Suppose we want the density of TaCrN (P4/nmm) to be 12.6 g/cm³, within 0.1 g/cm³. At which share of Cr replaced by Ru does this happen? We find out through calculations with PBEsol, run in the unnamed plane-wave code. Only 0, 25, 50, 75 and 100 % are available as settings for the runs, and any answer must be chosen from among them.

At 50 %, the starting point of the search, the result is 13.3 g/cm³. This is too high, but from a single run we cannot yet tell which way to go, so we make a second run at 75 %. It gives 13.6 g/cm³. Since the result got worse, we go in the opposite direction to 25 % and obtain 13.0 g/cm³. We moved the right way, but the target has not been reached yet. The next run, further on at 0 %, gives 12.6 g/cm³. That result is close enough to the target, 12.6 g/cm³, and the search ends after four runs.

The following table sums up each run discussed so far, starting with the earliest.

| share replaced (%) | density (g/cm³) |
|---|---|
| 50 | 13.3 |
| 75 | 13.6 |
| 25 | 13.0 |
| 0 | 12.6 |